The task is to find a pressure for CuAgO (Cmme). At that pressure, the mean nearest-neighbour distance should be 1.908 Å, within 0.001 Å. Calculations with PET-OMAD-S in UPET answer this. The settings at which a calculation may be performed are restricted to 0, 2.5, 5 and 10 GPa.

The first run is at 10 GPa. It gives 1.919 Å.

The first value was too high. It came from a setting at the end of the range. Every other setting lies on the same side. We try 2.5 GPa and get 1.908 Å. The target is 1.908 Å, and this is within the tolerance. We stop here.